Matching a wanted effective hole mass within crystals of space group P3m1

There are 10 crystals of space group P3m1 to choose from. We want an effective hole mass of 0.427 mₑ, with a tolerance of 0.030 mₑ. VASP computes one candidate at a time with PBEsol. Earlier calculations give the band gap of each candidate. The table lists these values.

| candidate | band gap (eV) |
|---|---|
| HgPb2Te2S | 0.54 |
| Al8AsP7 | 1.70 |
| MgGeAsN | 0.86 |
| YGa2N3 | 1.31 |
| Al2In6AsP7 | 0.94 |
| Zn2Cd4SeS5 | 0.64 |
| Sc2AsN | 0.98 |
| CaHfS3 | 1.08 |
| Ca8MgCdSe10 | 1.23 |
| ScCuS2 | 0.76 |

The choice rests on earlier results for crystals of space group P3m1. There, a larger band gap mostly comes with a larger effective hole mass.

1. Sc2AsN is calculated first. Its effective hole mass is 2.758 mₑ.
2. The value is too high. We choose HgPb2Te2S, whose band gap is smaller, at 0.54 eV. It returns 0.175 mₑ.
3. The linear estimate from the last two results is a band gap of about 0.58 eV. The closest remaining candidate is Zn2Cd4SeS5, with 0.64 eV. Its result is 0.332 mₑ.
4. A straight line through the last two results puts the target at a band gap of about 0.70 eV. Among those left, ScCuS2 comes nearest, at 0.76 eV. It gives 0.399 mₑ.

This matches the target of 0.427 mₑ. The crystal sought is found after four runs.